**Finding the strain along [001] under uniaxial stress that gives MgSiP2 (I-42d) a chosen band gap**

At which strain along [001] under uniaxial stress does the band gap of MgSiP2 (I-42d) reach 1.43 eV, to within 0.01 eV? Calculations with PBE in GPAW answer the question. The available runs cover -1.6, -0.8, 0, +0.8 and +1.6 % and nothing in between.

A first run at 0 % returns 1.38 eV. This falls short of the target, but with only one result the direction is unclear. A second run at -1.6 % gives 1.28 eV. A linear estimate based on the last two runs lands at about +0.80 %, so the next run uses +0.8 %, the nearest available setting. It gives 1.43 eV. This is within tolerance, so +0.8 % is the answer, giving 1.43 eV after three runs.